Sought: the pressure that brings the density of In2Au (antifluorite) to 10.27 g/cm³, within 0.05 g/cm³. Each run uses r2SCAN in the unnamed code. The choice is limited to 0, 2, 4 and 8 GPa, since calculations are possible at these settings and at no others.

First, 4 GPa: the run gives 10.52 g/cm³.
It is known that pressure raises the density. Because the current value is too high, the next run used 2 GPa and obtained 10.27 g/cm³.
This meets the target. The answer is 2 GPa, with 10.27 g/cm³, found in two runs.